For CoNi3 (I4/mmm), the strain along [001] under uniaxial stress is varied until the mean nearest-neighbour distance reaches 2.466 Å, within 0.001 Å. Each value comes from EAM in LAMMPS. The calculations can be run at 0, +1, +2 and +3 % and at no other settings.

The search begins at +1 %, with a result of 2.484 Å. The result lies above the target. To find the direction, a second run at 0 % follows, giving 2.493 Å. From a linear estimate the target lies at about +3.0 %. Running at the nearest setting, +3 %, yields 2.466 Å. The result lies within the tolerance, and the search ends after three runs.